Screening crystals of space group R3m that contain oxygen by band gap

Problem: which of 13 crystals of space group R3m that contain oxygen has a band gap of 1.10 eV, within 0.10 eV? The band gap is calculated with PBE in Quantum ESPRESSO 7.5, one candidate at a time.

Earlier calculations give the following values of formation energy for the candidates.

| candidate | formation energy (eV/atom) |
|---|---|
| SrTiO3 | -3.1519 |
| BaMgTeO | -1.5214 |
| SrCaPt3O8 | -1.3553 |
| LiMnO2 | -1.7239 |
| SrTiSnPbO6 | -2.2331 |
| ZrTiPb2O6 | -2.3894 |
| MgCo4O5 | -1.0297 |
| CoPdSeO | -0.3170 |
| CaTiO3 | -3.1013 |
| TiV3O6 | -2.1400 |
| BaTiO3 | -3.1011 |
| HfSnPb2O6 | -1.9264 |
| Zn3Sn2O5 | -1.1456 |

Guide for the choice: in earlier results for crystals of space group R3m that contain oxygen, the band gap is mostly smaller where the formation energy is higher. Candidate one, HfSnPb2O6, has a band gap of 2.97 eV. Above the target: a higher formation energy is needed, and CoPdSeO, at -0.3170 eV/atom, gives 0.00 eV. A straight line through the last two results puts the target at a formation energy of about -0.9131 eV/atom. Of the crystals left, MgCo4O5 comes nearest (-1.0297 eV/atom) and gives 0.00 eV. That is too low, so a crystal with a lower formation energy comes next: BaMgTeO, with a formation energy of -1.5214 eV/atom. It gives 1.15 eV. Result: BaMgTeO has the sought value, 1.15 eV, found after four runs.